Finding the pressure that gives Au (fcc) a chosen elastic constant C12

This section searches for the pressure that gives Au (fcc) an elastic constant C12 of 190.3 GPa, within 3.0 GPa, using PBEsol in Quantum ESPRESSO. Runs are limited to 0, 3, 6 and 12 GPa, and no other setting can be chosen.

The first run, at 6 GPa, gives 199.7 GPa. This is above the target, and one run does not show which way to go, so a second run is made at 0 GPa. It gives 167.5 GPa. A linear estimate based on the last two runs points to about 4.2 GPa. At 3 GPa, the closest setting available, we obtain 183.8 GPa. The search ends without a setting inside the tolerance. The target of 190.3 GPa falls between the results of 3 GPa and 6 GPa, two neighbouring settings, but neither lands close enough. The better of them is 3 GPa, at 183.8 GPa. Linear interpolation between the two results gives about 4.2 GPa for the target.